Screening of crystals that contain carbon for a target density

Among 11 crystals that contain carbon, a crystal with a density of 3.999 g/cm³ (tolerance 0.200 g/cm³) is sought. Candidates are calculated one after the other with PBE+D3 using VASP. Each candidate is listed with its mean atomic mass, which is known beforehand.

| candidate | mean atomic mass (u) |
|---|---|
| SnC (zinc blende) | 65.36 |
| MgGeCS (Pmm2) | 35.25 |
| KC (Immm) | 25.55 |
| LiC (Immm) | 9.48 |
| SiC (zinc blende) | 20.05 |
| SiC (P6_3mc) | 20.05 |
| Mg2Ge2SeC2S (Fmm2) | 41.12 |
| HgSnCO (R3m) | 86.83 |
| SiC (wurtzite) | 20.05 |
| SnH5CN2Cl3 (Amm2) | 22.51 |
| MgGeSeC (Pmm2) | 46.98 |

Among crystals that contain carbon, those with a higher mean atomic mass have mostly been found to have a higher density as well. The choice is guided accordingly.

1. The first crystal calculated is SiC (wurtzite), with a density of 3.201 g/cm³.
2. The value falls short of the target. Next, KC is chosen for its higher mean atomic mass (25.55 u), and 1.633 g/cm³ is obtained.
3. Contrary to the rule of thumb, the result for KC moved away from the target. The mean atomic mass is therefore not a sufficient guide, and the search is continued. As the value lies below the target, MgGeSeC is selected, having a higher mean atomic mass of 46.98 u. It gives 4.269 g/cm³.
4. A straight line through the last two results puts the target at a mean atomic mass of about 44.78 u. Of the candidates left, Mg2Ge2SeC2S comes nearest, at 41.12 u. It gives 3.882 g/cm³.

The target, 3.999 g/cm³, is met by this crystal, which is therefore the one sought.